**Tuning the uniaxial stress of WC (WC type) by strain along [0001] under uniaxial stress**

Question: at which strain along [0001] under uniaxial stress does the uniaxial stress of WC (WC type) reach −18.14 GPa, within 2.00 GPa? Calculations with PBEsol in the unnamed plane-wave code answer it. Runs can be made only at -2.4, -1.2, +1.2 and +2.4 %. Settings in between cannot be run.

A first calculation at −1.2 % yields −11.46 GPa.
Because more stretching needs more tensile stress and the current value is too high, the next setting to try is −2.4 %. This yields −23.39 GPa.
No setting meets the tolerance. −2.4 % and −1.2 % are neighbouring settings. The target −18.14 GPa lies between their results, but neither result is close enough. The closer one is −2.4 %, with −23.39 GPa. A straight line between the two results reaches the target at about −1.9 %.